One candidate at a time, the density of 11 crystals of four elements is calculated with r2SCAN+D3(BJ) in VASP 6.6.1 until one comes to 5.4 g/cm³, within 0.1 g/cm³. The following table gives the known mean atomic mass of every candidate.

| candidate | structure | mean atomic mass (u) |
|---|---|---|
| Zr2TiSe5S | Cm | 73 |
| Si4GeSnC2 | I-4 | 41 |
| ZnCdH4O4 | P2/m | 25 |
| BaCuSF | P4/nmm | 63 |
| Ti5TeSe8S | P3m1 | 69 |
| W3SnTe5Se3 | Pm | 129 |
| Zr5TeSe8S | P3m1 | 83 |
| VWMo2S8 | Pmm2 | 57 |
| ZnCdSn2O4 | Pmm2 | 60 |
| AlB4Sb2N3 | Cm | 36 |
| InBiSb2Te6 | R3m | 133 |

For crystals of four elements, previous results link a higher mean atomic mass to a higher density in most cases, which informs the next choice. Starting with W3SnTe5Se3 gives a density of 8.6 g/cm³. To bring the value down, Si4GeSnC2 is taken next, with a lower mean atomic mass of 41 u. It gives 4.3 g/cm³. The straight line through the last two results reaches the target at a mean atomic mass of about 64 u, and BaCuSF (63 u) is closest among those left. It gives 5.6 g/cm³. Joining the last two results by a straight line, the target corresponds to a mean atomic mass near 60 u. Next is ZnCdSn2O4, at 60 u, giving 5.9 g/cm³. ZnCdSn2O4 does not follow the rule of thumb: its result moved away from the target. Other factors besides mean atomic mass play a part. To bring the value down, VWMo2S8 is taken next, with a lower mean atomic mass of 57 u. It gives 5.4 g/cm³. It matches the target of 5.4 g/cm³. Search complete after five runs.